**Finding a given substitution energy within point defects in crystals that contain aluminium**

The aim is to find, among 9 point defects in crystals that contain aluminium, one with a substitution energy of 0.71 eV, within 0.08 eV. Candidates are calculated one by one with PBEsol in VASP. From earlier calculations, the candidates have the following changes in volume per atom:

```
candidate    crystal structure                                                                defect  change in volume (%)
ZnAl4Ni                   I422                                            Mn-doped, cell of 24 atoms                 0.308
TiAl4Ag2Mo              P4/mmm                                             W-doped, cell of 32 atoms                 0.214
Al3InSb3As                 R3m                                            Hg-doped, cell of 32 atoms                -0.553
AlBN2                     P3m1  Fe-doped, −1.6% biaxial strain in the (0001) plane, cell of 36 atoms                 0.775
AlIn4P5                    I-4                                            Ge-doped, cell of 30 atoms                 0.822
AlGaO3                     R3c                                            In-doped, cell of 40 atoms                 1.765
AlGaIn2As4                 R3m                                            Pb-doped, cell of 32 atoms                 2.664
FeAl2O4                 spinel                                            Au-doped, cell of 28 atoms                 2.796
Al2In2Sb3As               Pmm2                                            Ti-doped, cell of 32 atoms                -0.832
```

Within point defects in crystals that contain aluminium, earlier results indicate that the substitution energy is mostly higher where the change in volume per atom is larger. This guides which candidate comes next.

For Ge-doped AlIn4P5, the first candidate, the substitution energy comes out as 1.61 eV. Too high, so the search moves to a smaller change in volume per atom and takes W-doped TiAl4Ag2Mo (0.214 %), which yields 0.76 eV. This crystal is the one sought, and the search ends.